The question is which share of Ga replaced by Al gives Ga4GeSb2Te (I-42m) a density of 4.486 g/cm³, with a tolerance of 0.060 g/cm³. MACE-MPA-0 calculations in MACE 0.3.16 settle it. The available settings are 0, 25, 50, 75 and 100 %. No other setting can be run.

Starting at 0 %, the result is 5.243 g/cm³. The search began at the limit of the available settings, and the result there was too high. With only one direction left open, the next run took 25 % and returned 4.934 g/cm³. A linear estimate puts the target at roughly 61 %, so the next run is at 50 %, the closest setting. It gives 4.626 g/cm³. The result moved the right way, though not far enough. At 75 %, the next run gives 4.315 g/cm³. No available setting meets the tolerance. The target of 4.486 g/cm³ falls between the results of the adjacent settings 50 % and 75 %, with 50 % the closer at 4.626 g/cm³. By linear interpolation the target would be reached at about 61 %.